The question is at which pressure the volume per atom of BaSrTiSnO6 (Pmmm) comes to 12.853 Å³, within 0.030 Å³. It is settled by PET-OMat-S+D3(BJ) calculations run in UPET 0.3.1. Calculations are available at 0, 2.5, 5 and 7.5 GPa and at no other settings.

The first run, at 0 GPa, gives 13.237 Å³.

Current result too high, and pressure lowers the volume per atom, so the search moves to 2.5 GPa. Result: 13.036 Å³.

A linear estimate from the last two runs points to about 4.8 GPa. The closest available setting, 5 GPa, gives 12.851 Å³.

The search ends with this run, as the result lies within the tolerance.